Target: a density of states near the Fermi level of 0.869 states/eV per atom within 0.020 states/eV per atom, among 11 sheets that contain iodine. Each candidate is calculated in turn with rev-vdW-DF2 in VASP. Each candidate's mean nearest-neighbour distance is already known from earlier calculations:

```
candidate                    form  mean nearest-neighbour distance (Å)
FeCoPI               single layer                               2.2431
CoI2                     2 layers                               2.6494
MoPI                     3 layers                               2.5649
TaInPI                   2 layers                               2.6184
FeI2           parallel, I over I                               2.8022
Fe2AsI                   3 layers                               2.4821
CoNiAsI                  4 layers                               2.3337
LiFeI4                   2 layers                               2.7697
FeCuI4                   2 layers                               2.7310
CoNiI4               single layer                               2.6564
CrPI       turned 180°, P over Cr                               2.5027
```

Among sheets that contain iodine, those with a larger mean nearest-neighbour distance have mostly had a higher density of states near the Fermi level in earlier results, which guides the search.

1. First candidate: TaInPI, 0.571 states/eV per atom.
2. Below the target, so a larger mean nearest-neighbour distance is tried next. FeI2, at 2.8022 Å, gives 1.103 states/eV per atom.
3. By a straight line through the last two results, the target lies near a mean nearest-neighbour distance of 2.7214 Å. FeCuI4, at 2.7310 Å, comes nearest and gives 1.026 states/eV per atom.
4. Above the target, so a smaller mean nearest-neighbour distance is tried next. CoI2, at 2.6494 Å, gives 0.862 states/eV per atom.

This crystal is the one looked for, and the search ends here.